**Worked solution: matching the minimum direct gap of GeTe (R3m) by choice of biaxial strain in the (11-20) plane**

Problem: at which biaxial strain in the (11-20) plane does the minimum direct gap of GeTe (R3m) reach 0.41 eV, within 0.01 eV? I answer this with PBEsol calculations in FLEUR MaX-R8.1. Only the following settings can be computed: -1.5, -1, -0.5 and 0 %.

My first calculation is at 0 %, and the result is 0.53 eV. Starting from the extreme setting gave a value that is too high, so I move inward to -0.5 %. The result is 0.49 eV.

A straight line through the last two runs reaches the target at about -1.50 %. The nearest available setting is -1.5 %, which gives 0.41 eV. That is close enough to the target of 0.41 eV, and I stop.